## Finding the share of Ga replaced by Al that gave Ga3In2As5 (C2) a set density

Aim of this series: the share of Ga replaced by Al giving Ga3In2As5 (C2) a density of 4.886 g/cm³ within 0.040 g/cm³, found from runs with PBEsol in GPAW. We could run the calculations at 0, 33.3, 66.7 and 100 %, and at no other settings.

The series began at 100 %, with a result of 4.589 g/cm³.

The first run had used a setting at one end of the range, and its result was too low. Only settings on one side were left, so 66.7 % came next. It gave 4.869 g/cm³. That met the target within the tolerance. The search was closed after two runs.